The question is which of 12 crystals of space group Cmmm has a mean nearest-neighbour distance of 2.4843 Å, within 0.0300 Å. We calculate the mean nearest-neighbour distance with r2SCAN in VASP, one candidate at a time.

To guide the choice, the table gives the mean atomic mass of every candidate, which we already have.

```json
[
  {"candidate": "Cu3Ir", "mean atomic mass (u)": 96},
  {"candidate": "TiSnSe4", "mean atomic mass (u)": 80},
  {"candidate": "SiGe2SnO8", "mean atomic mass (u)": 35},
  {"candidate": "ZrTi2NbB8", "mean atomic mass (u)": 31},
  {"candidate": "AlWO4", "mean atomic mass (u)": 46},
  {"candidate": "VW", "mean atomic mass (u)": 117},
  {"candidate": "TaNb", "mean atomic mass (u)": 137},
  {"candidate": "Ti2VWO8", "mean atomic mass (u)": 38},
  {"candidate": "W3S7O2", "mean atomic mass (u)": 67},
  {"candidate": "NbW3Si8", "mean atomic mass (u)": 72},
  {"candidate": "AgIr", "mean atomic mass (u)": 150},
  {"candidate": "Ti4CN", "mean atomic mass (u)": 36}
]
```

For crystals of space group Cmmm, previous results suggest that the mean atomic mass and the mean nearest-neighbour distance tend to rise together: a higher mean atomic mass mostly means a larger mean nearest-neighbour distance. The search makes use of this.

1. Our first calculation was for SiGe2SnO8. Its mean nearest-neighbour distance is 1.8576 Å.
2. This falls short of the target. A candidate with a higher mean atomic mass is needed, and VW, with a mean atomic mass of 117 u, gives 2.6342 Å.
3. A linear estimate from the two most recent results gives a mean atomic mass of about 101 u. The nearest remaining crystal is Cu3Ir, with 96 u, and it gives 2.4832 Å.

That matches the target of 2.4843 Å within the tolerance, and the search ends after three runs.